Which of 11 aluminium-doped crystals has a substitution energy of 1.291 eV, to within 0.100 eV? The substitution energy is calculated with PET-OMat-S in UPET 0.3.1, one candidate at a time.

Earlier calculations have provided the change in volume per atom for every candidate. These are collected in the following table.

| candidate | crystal structure | defect | change in volume (%) |
|---|---|---|---|
| Ga2In3N5 | Cm | Al-doped, cell of 30 atoms | -2.8 |
| ZrBeSi | P6_3/mmc | Al-doped, cell of 24 atoms | 0.9 |
| Zr5Si3 | P6_3/mcm | Al-doped, cell of 48 atoms | 0.4 |
| In | hcp | Al-doped, cell of 36 atoms | -0.8 |
| Th8Cd3Cu | P422 | Al-doped, cell of 24 atoms | -0.7 |
| BC2N | Pmm2 | Al-doped, cell of 32 atoms | 4.9 |
| Si2Ge3C | P3m1 | Al-doped, cell of 54 atoms | 0.5 |
| GaP | I-4m2 | Al-doped, +2.4% biaxial strain in the (001) plane, cell of 32 atoms | 0.0 |
| GaIr | CsCl type | Al-doped, cell of 32 atoms | -0.2 |
| HfSi2 | Cmcm | Al-doped, cell of 30 atoms | 0.3 |
| SnPb4TeSe4 | Cm | Al-doped, cell of 30 atoms | -2.1 |

Previous results for aluminium-doped crystals suggest that a larger change in volume per atom generally accompanies a higher substitution energy. The choice of candidate is guided by this.

1. Take Al-doped HfSi2 first. Its calculated substitution energy is 0.157 eV.
2. The target has not been reached, and so the next choice is Al-doped Si2Ge3C, with a larger change in volume per atom (0.5 %). This gives 0.609 eV.
3. That is too low, so we turn to a crystal with a larger change in volume per atom: Al-doped ZrBeSi, whose change in volume per atom is 0.9 %. It gives 1.222 eV.

So this is the crystal we were seeking, and no further candidates need be examined.